Target: a transverse speed of sound of 1.6 km/s, within 0.1 km/s, among 9 crystals of space group Fm-3m. Candidates are computed in turn with r2SCAN in the unnamed code. From earlier calculations, the candidates have the following volumes per atom:

```
candidate   volume per atom (Å³)
Cs2InSbBr6                  39.7
Ca2SiGeO6                    9.7
Zn6SnO8                     10.6
Ca2MgTeO6                   11.8
Ba2LiRuO6                   13.1
MnFeNi6                     11.0
K2TaBiO6                    13.5
Rb2SnCl6                    29.3
HfZn3                       15.7
```

Earlier results for crystals of space group Fm-3m show that a larger volume per atom mostly goes with a lower transverse speed of sound, which guides the choice.

Starting with Zn6SnO8, the calculated transverse speed of sound is 3.1 km/s. The result is too high. Next comes HfZn3, whose volume per atom is larger (15.7 Å³). It gives 1.8 km/s. This is too high. The next candidate should have a larger volume per atom. Rb2SnCl6, at 29.3 Å³, gives 1.6 km/s. With this result the search has found its crystal, after three runs.